This section asks which of 11 crystals with the Heusler structure reaches an elastic constant C44 of 87 GPa, to within 4 GPa. Candidates are calculated one by one with MACE-MPA-0 in MACE 0.3.16. The candidates are listed below together with their volume per atom. Each value is taken from earlier calculations.

| candidate | volume per atom (Å³) |
|---|---|
| AlFeCo2 | 11.7 |
| Lu2MgGa | 23.2 |
| AlCoAg2 | 15.2 |
| InFeCo2 | 13.4 |
| Fe2CoRh | 12.7 |
| MnCo2Si | 11.0 |
| GaFeCo2 | 11.8 |
| MnInCo2 | 13.7 |
| CrBe2Co | 9.5 |
| LuMgHg2 | 22.3 |
| FeRu2Sn | 15.2 |

The choice of candidates rests on earlier results for crystals with the Heusler structure. In these, the elastic constant C44 is mostly lower where the volume per atom is larger.

MnInCo2 is calculated first. The result is 114 GPa.

Since the result is too high, AlCoAg2 is chosen next for its larger volume per atom of 15.2 Å³. It yields 85 GPa.

The result meets the target of 87 GPa within the tolerance. This crystal is the one sought, and the search ends after two runs.